This search goes through 16 crystals that contain antimony to find one with a minimum direct gap of 3.5 eV, within 0.1 eV. The minimum direct gap is calculated with SCAN in VASP 6.6.1, one candidate at a time. Before these calculations, the crystal structures had been relaxed with PBE.

The following table shows the mean atomic mass of each candidate, known in advance.

```
candidate,structure,mean atomic mass (u)
Ta3SbO10,Pm,58.9
AgSbS2,R-3m,73.4
Al5Sb4P,R3m,65.3
YGeSbS4,I-4m2,58.8
Li2AgSb,Cmcm,60.9
Al3Ga2Sb4As,R3m,78.2
GaSb3As4,R3m,91.8
AlInSbP,Pmm2,73.6
AlGaSbAs,P3m1,73.3
Li2NbSbO6,R-3,32.5
AlGa2Sb2As,Imm2,80.8
AlBSbAs,P3m1,58.6
Li2TaSbO6,R3,41.3
Al4SbAsP2,Pmm2,45.8
Al2InSb3,P3m1,89.0
Al2GaInSb4,Cm,90.7
```

Earlier results for crystals that contain antimony show that those with a higher mean atomic mass mostly have a smaller minimum direct gap. We can use this to guide the choice. Starting with AlInSbP, the calculation yields 0.4 eV. This is too low, so a crystal with a lower mean atomic mass is taken next: Li2NbSbO6, with 32.5 u. It gives 3.5 eV. This crystal matches the target, which ends the search after two runs.